We search 9 crystals that contain sulfur for a band gap of 2.909 eV, allowing 0.060 eV. The band gap of each candidate is computed separately with PBE0@PBE in GPAW. The crystal structures had been relaxed with PBE before these calculations. The table below lists the mean atomic mass of each candidate, which is already known:

<table>
<tr><th>candidate</th><th>mean atomic mass (u)</th></tr>
<tr><td>Mg3HgSeS3 (P3m1)</td><td>56.08</td></tr>
<tr><td>Pb5TeS4 (C2/m)</td><td>129.18</td></tr>
<tr><td>CdHg3Sb4S8Cl4 (Pm)</td><td>79.97</td></tr>
<tr><td>Cd2SeSO8 (C2/m)</td><td>38.65</td></tr>
<tr><td>KInS2 (R-3m)</td><td>54.51</td></tr>
<tr><td>Y2ZrS2N2 (P-6m2)</td><td>51.60</td></tr>
<tr><td>La2ZrS2N2 (P-6m2)</td><td>65.88</td></tr>
<tr><td>Cd3HgSb4S8Cl4 (Pm)</td><td>71.16</td></tr>
<tr><td>Ag6TeSI2 (C2)</td><td>106.07</td></tr>
</table>

In earlier results for crystals that contain sulfur, the mean atomic mass and the band gap mostly moved in opposite directions, with a higher mean atomic mass matching a smaller band gap. This informs which candidate comes next. Starting with Cd2SeSO8, we obtain 4.551 eV. This is too high, so the next candidate has a higher mean atomic mass: CdHg3Sb4S8Cl4, with 79.97 u. It gives 2.675 eV. A straight line through the last two results puts the target at a mean atomic mass of about 74.82 u. Of the remaining candidates, Cd3HgSb4S8Cl4 comes nearest (71.16 u), and it gives 2.942 eV. This crystal falls within the tolerance and is therefore the match. The search took three runs.